Exercise: find the pressure for which the mean nearest-neighbour distance of Na3YBr6 (Fm-3m) equals 2.832 Å to within 0.009 Å. We use PBEsol, as implemented in GPAW 26.7.0. The allowed settings are 0, 2, 4 and 6 GPa, and no others.

The first run is at 0 GPa. It gives 2.974 Å. We have a value that is too high. It is known that pressure usually brings the atoms closer together. That points the search toward 4 GPa. With 4 GPa we obtain 2.836 Å. That is close enough to 2.832 Å. No further run is needed.